Finding the share of Sn replaced by Pb that gives SnTe (rock salt) a chosen longitudinal speed of sound

The task: find the share of Sn replaced by Pb at which SnTe (rock salt) has a longitudinal speed of sound of 2.97 km/s, within 0.02 km/s. We calculate with SevenNet-l3i5 in SevenNet. We restrict the search to 0, 25, 50, 75 and 100 %, since these are the only settings at which a run is possible.

The first run, at 100 %, gives 2.94 km/s.

Our first choice is the setting at one end of the range, and the result is too low. Only one side is left to search. We continue with 50 %, which gives 3.09 km/s.

Between 50 % and 100 % the value crosses the target, so 75 % comes next. It yields 3.02 km/s.

No available setting meets the tolerance. The target of 2.97 km/s falls between 75 % and 100 %, of which 100 % comes closer with 2.94 km/s. Interpolating linearly between them, we expect the target at roughly 91 %.

For reference, the table sets out all the runs so far, from first to last.

```json
[
  {"share replaced (%)": 100, "longitudinal speed of sound (km/s)": 2.94},
  {"share replaced (%)": 50, "longitudinal speed of sound (km/s)": 3.09},
  {"share replaced (%)": 75, "longitudinal speed of sound (km/s)": 3.02}
]
```